Question: at which biaxial strain in the (001) plane does the density of TiAl2 (Cmmm) reach 3.68 g/cm³, within 0.01 g/cm³? I answer it with PET-OMAD-S calculations in UPET. The settings available to me are -3.6, -2.4, -1.2 and 0 %, and no others.

I start at 0 %, which gives 3.62 g/cm³.

The value so far is too low. Since stretching a crystal usually lowers its density, I moved to −1.2 %, which gives 3.68 g/cm³. That is inside the tolerance, and I need no further runs.